Search over strain along [11-20] under uniaxial stress for a set minimum direct gap of GaSe (P-6m2)

The question is which strain along [11-20] under uniaxial stress brings the minimum direct gap of GaSe (P-6m2) to 0.90 eV, within 0.02 eV. Calculations with PBE+D3(BJ) in VASP 6.6.1 answer it. The set of possible settings is limited to -1.2, 0, +1.2 and +2.4 %.

The first run, at 0 %, gives 0.78 eV. That is too low. The direction is not yet clear, so a second run follows at −1.2 %. It gives 0.89 eV. This matches the target within the tolerance. The search ends here.